We want the biaxial strain in the (100) plane at which BaTiO3 (P4mm) has a strain normal to the plane of 1.2 %, within 0.1 %. The calculations for this are done with CHGNet 0.3.0+D3(BJ) in the chgnet package. For this question, the runs are limited to -1.5, -0.75, +0.75 and +1.5 %. Other settings cannot be computed here.

The first run, at +0.75 %, gives −0.6 %. Our result is too low, so we need to move the setting. We know that a crystal that is stretched in a plane usually gets thinner across it. That points us to −1.5 %, which gives 1.3 %. We have hit the target of 1.2 % closely enough, so no more runs are needed. In total the search took two runs.